We wish to determine the share of As replaced by P that brings the lattice parameter a of GaAs (zinc blende) to 5.630 Å, to within 0.010 Å. The calculations are made in VASP 6.6.1 with PBEsol. In the present case, a calculation can be run at 0, 25, 50, 75 and 100 % only.

A first calculation is made at 25 %. The result is 5.603 Å. Because the value is too low and one run gives no sense of direction, we make a second run, at 50 %. This gives 5.546 Å. The last step went the wrong way, so we turn to the other side and try 0 %. This gives 5.660 Å. At this stage we have tried the neighbouring settings 0 % and 25 %. The target of 5.630 Å lies between their results, but neither falls within the tolerance, so the search stops here. The nearest result belongs to 25 % and equals 5.603 Å. A linear estimate places the target at roughly 13 %.